Determination of the share of Ga replaced by In yielding a specified density for Ga6Sb5As (Cm)

Calculations with PET-OMat-S in UPET were used to find the share of Ga replaced by In at which Ga6Sb5As (Cm) attains a density of 5.373 g/cm³, within 0.002 g/cm³. The settings available for the runs are limited to 0, 16.7, 50, 83.3 and 100 %.

A first run was made at 50 % and gave 5.343 g/cm³. As the value was too low and the direction of change was not yet known, a second run was made at 83.3 %. It gave 5.369 g/cm³. The change was in the correct direction but insufficient. A run at 100 %, further along, gave 5.373 g/cm³. This result is within the tolerance, so the search was concluded.